# Finding the biaxial strain in the (001) plane that gives V3C2F (P-4m2) a target volume per atom

At what biaxial strain in the (001) plane does the volume per atom of V3C2F (P-4m2) reach 10.490 Å³, within 0.010 Å³? We answer this with PBE calculations in VASP. Only -0.75, 0, +0.75 and +1.5 % can be used as settings for the runs.

Starting at -0.75 %, we obtain 10.293 Å³. Because stretching a crystal usually gives it more volume, a result that is too low calls for a move towards 0 %. That run gives 10.392 Å³. Drawing a straight line through the last two results suggests about +0.74 %. The nearest setting we can use is +0.75 %, giving 10.490 Å³. That meets the tolerance, and the search finishes after three runs.

For reference, the table below gives every run in the order it was made.

| strain (%) | volume per atom (Å³) |
|---|---|
| -0.75 | 10.293 |
| 0 | 10.392 |
| 0.75 | 10.490 |